I looked for a crystal among 15 crystals of space group P4/mmm that contain oxygen with a density of 7.700 g/cm³, within 0.090 g/cm³, calculating the density for one candidate at a time with MACE-MPA-0 in MACE 0.3.16. For all candidates, the mean atomic mass is known beforehand. The values are listed below.

| candidate | mean atomic mass (u) |
|---|---|
| BaSrZrHfO6 | 59.1 |
| YTaGe2O6 | 51.1 |
| Ba2LiScO4 | 48.8 |
| La2MgTiO6 | 44.6 |
| Ba2VSiO6 | 45.0 |
| SrHf2SnO6 | 65.9 |
| Zn3GeO4 | 41.6 |
| ZrHfPb2O6 | 78.0 |
| La2TiBiO6 | 63.1 |
| Ba2TaRuO6 | 65.3 |
| ZrTi2PbO6 | 49.0 |
| Ba2TaPbO6 | 75.9 |
| In2CdSiO6 | 46.6 |
| MgTiIn2O6 | 39.8 |
| WMoO6 | 47.0 |

I picked the next candidate using a trend seen in earlier results for crystals of space group P4/mmm that contain oxygen, where those with a higher mean atomic mass mostly also have a higher density.

Starting with La2TiBiO6, I obtain 6.975 g/cm³. The value is below the target. Moving to a higher mean atomic mass, I calculated Ba2TaPbO6, whose mean atomic mass is 75.9 u, and found 7.797 g/cm³. Because this is too high, I picked SrHf2SnO6 next, with a lower mean atomic mass (65.9 u). The calculation yields 7.711 g/cm³. With this result, the crystal meets the target value 7.700 g/cm³, and no further candidates were needed.